The task is to find, among 12 crystals of space group I4mm, a crystal whose mean nearest-neighbour distance is 2.0906 Å within 0.0300 Å. I run LDA in VASP 6.6.1 for one candidate after another. The mean atomic mass of each candidate is already known and listed below.

```
candidate,mean atomic mass (u)
Fe2Co2Ni,58
ZnCd4Te2S3,87
ZrTiGe2O6,38
Fe2Co2Pt,85
CoCuAg,77
SrNiGe3,73
BaHf2PbO6,80
TiNiCu,57
HfWO5,63
TaNbCrC3,60
Ti3TaGe2,78
YSc2Ga2N5,39
```

For crystals of space group I4mm, a higher mean atomic mass has mostly gone with a larger mean nearest-neighbour distance in earlier results, and this guides my choice. The first candidate is SrNiGe3, and its mean nearest-neighbour distance comes out as 2.5002 Å. Too high. The next candidate should have a lower mean atomic mass, so I pick YSc2Ga2N5 (39 u), which gives 2.0886 Å. That fits 2.0906 Å within the tolerance, and the search ends after two runs.